Calculations with PBE+D3(BJ) in VASP were used to determine the biaxial strain in the (0001) plane at which the minimum direct gap of Se (P3_221) reaches 0.75 eV, within 0.01 eV. No settings other than 0, +0.8, +1.6 and +2.4 % were considered in the calculations.

A first run is made at 0 %. It gives 0.50 eV.

The extreme setting used first gave too low a value. Consequently, only the settings on one side were left to be tried, and the run with +0.8 % followed, yielding 0.58 eV.

The last two runs, joined by a straight line, place the target at about +2.50 %. At +2.4 %, the nearest setting available, 0.75 eV is obtained.

This value lies within the tolerance, so the search was concluded after three runs.